This example searches among 11 crystals of space group P2. The goal is a band gap of 1.077 eV, within 0.200 eV. Each run calculates one candidate with r2SCAN in GPAW.

Start with what is known. Earlier calculations give the following formation energies for the candidates.

```json
[
  {"candidate": "Lu2TaNbO8", "formation energy (eV/atom)": -3.48},
  {"candidate": "TiSiO4", "formation energy (eV/atom)": -3.04},
  {"candidate": "Zn2Cd2TeSe2S", "formation energy (eV/atom)": -0.73},
  {"candidate": "InAu9Sn2", "formation energy (eV/atom)": -0.04},
  {"candidate": "Hf2WGeO8", "formation energy (eV/atom)": -2.73},
  {"candidate": "Ti3WSi5Ge3", "formation energy (eV/atom)": -0.36},
  {"candidate": "Zr3WSi5Ge3", "formation energy (eV/atom)": -0.38},
  {"candidate": "TiTaMoSi6", "formation energy (eV/atom)": -0.47},
  {"candidate": "ZrSnTeS3", "formation energy (eV/atom)": -0.82},
  {"candidate": "Si3GeO8", "formation energy (eV/atom)": -2.49},
  {"candidate": "Hf3WSi5Ge3", "formation energy (eV/atom)": -0.33}
]
```

Among crystals of space group P2, a higher formation energy mostly goes with a smaller band gap. This is known from earlier results, and it guides our choice. The search begins with TiTaMoSi6, which gives 0.000 eV. The value is below the target. The next candidate should have a lower formation energy. We take Zn2Cd2TeSe2S, whose formation energy is -0.73 eV/atom. The result is 1.092 eV. This crystal meets the target of 1.077 eV. We stop after two runs.